The aim is to find, among 13 crystals that contain fluorine, one with a minimum direct gap of 6.719 eV, within a tolerance of 0.200 eV. The calculations use SCAN in VASP 6.6.1 and are done one candidate at a time. The structures used here are not relaxed with the same method. They were relaxed earlier with PBEsol.

The following table lists the known mean atomic mass of each candidate.

| candidate | mean atomic mass (u) |
|---|---|
| Na4LiF5 (R-3m) | 19.4 |
| SrF2 (fluorite) | 41.9 |
| NaIO2F2 (Cmcm) | 36.6 |
| Ba2GePbF12 (C2/m) | 48.9 |
| NaF (rock salt) | 21.0 |
| Ba4P2ClF (C2/m) | 83.2 |
| BaIF (half-Heusler) | 94.4 |
| ScZn2Se3F (P-6m2) | 61.7 |
| Rb2MgZnF6 (P4/mmm) | 37.5 |
| K2PbF4 (I4/mmm) | 51.6 |
| TaO2F (P4/mmm) | 58.0 |
| NaZn2TlF6 (Pmm2) | 47.2 |
| Sb4N3F3 (C2/m) | 58.6 |

The choice is guided by what earlier results show for crystals that contain fluorine: where the mean atomic mass is higher, the minimum direct gap is mostly smaller.

The first candidate is Ba4P2ClF, whose minimum direct gap comes out at 1.294 eV.

Too low. Moving to a lower mean atomic mass, the search takes Rb2MgZnF6, at 37.5 u, which returns 6.801 eV.

That matches the target of 6.719 eV, so this crystal is the one sought.